### Finding a suitable Young's modulus among crystals of three elements

I wanted to find out which of 12 crystals of three elements had a Young's modulus of 148.5 GPa, within 10.0 GPa. The candidates were calculated one at a time with MACE-MPA-0 in MACE.

For each candidate, the volume per atom was known from earlier calculations. The values were as follows.

```
candidate     structure  volume per atom (Å³)
ZrRu2Mo          P4/mmm                16.490
FeCo2Pd3           Pmm2                13.648
TiOsTe     half-Heusler                19.347
TiCrCo4           F-43m                12.242
GdAgS2              R3m                26.618
HfTi2N3          I4/mmm                10.445
AlIn5N6            P31m                15.054
Ni4SiGe3             R3                12.545
V6AuSi             Pm-3                13.695
Y2Mg3Sb4          P-43m                35.887
Ta3V2N5            Amm2                10.126
Sc5AlN6            C2/m                11.044
```

Among crystals of three elements, a larger volume per atom had mostly come with a lower Young's modulus in earlier results, so this trend was followed when picking candidates. The first candidate was Ta3V2N5, with a calculated Young's modulus of 355.3 GPa. Because the result was too high, the search turned to a larger volume per atom. GdAgS2, with a volume per atom of 26.618 Å³, gave 24.0 GPa. A linear estimate based on the last two results gave a volume per atom of about 20.420 Å³. The closest remaining candidate, TiOsTe at 19.347 Å³, gave 142.4 GPa. This identified the crystal that had been sought, so no more candidates were checked.